### Tuning the volume per atom of Si3SnO8 (C2) by strain along [010] under uniaxial stress

This entry tracks a search for the strain along [010] under uniaxial stress that brings the volume per atom of Si3SnO8 (C2) to 16.792 Å³, within 0.040 Å³, using SevenNet-0 calculations in SevenNet. Calculations are available only at the following settings: -1.5, 0, +1.5 and +3 %.

A first calculation at 0 % yields 16.544 Å³.

The value so far is too low. Since stretching a crystal usually gives it more volume, the next setting to try is +1.5 %, which gives 16.775 Å³.

This is within the tolerance of the target, so the search stops here after two runs.